# Pressure as a means to set the volume per atom of Mg3Sb2 (P-3m1)

For Mg3Sb2 (P-3m1), the volume per atom is to reach 24.3 Å³, within 0.1 Å³. The pressure needed for this is found with PBEsol calculations in VASP 6.6.1. Runs are available only at 0, 1, 2 and 3 GPa.

The search starts at 1 GPa. This gives 25.3 Å³. So far the value is too high. It is known that pressure lowers the volume per atom. The search therefore moves to 3 GPa, which gives 24.4 Å³. That is within the tolerance, so no further run is needed.